## Selecting from crystals that contain antimony by band gap

To find a band gap of 0.64 eV within 0.04 eV among 9 crystals that contain antimony, candidates are calculated one at a time with r2SCAN in VASP. Prior to these calculations, the structures were relaxed with PBE.

For all candidates, the mean atomic mass is known beforehand and listed below.

```
candidate	structure	mean atomic mass (u)
InBSbN	R3m	65
Na2NbSbO6	R3	36
AlGaSbAs	Cm	73
InCo2Sb	P-6m2	89
Nb3Sb	Pm-3n	100
VWSb2	P-3m1	120
Cs2InSbBrCl5	I4mm	76
Al2Ga2InSb2As3	Cm	78
Al2Ga2SbAs3	Cmm2	67
```

For crystals that contain antimony, earlier results indicate that the band gap is mostly smaller where the mean atomic mass is higher. This guides the choice.

The search begins with Nb3Sb, with a band gap of 0.00 eV. The value falls short of the target, so Al2Ga2InSb2As3, with a lower mean atomic mass of 78 u, comes next and gives 0.65 eV. It is thus the crystal sought, identified after two runs.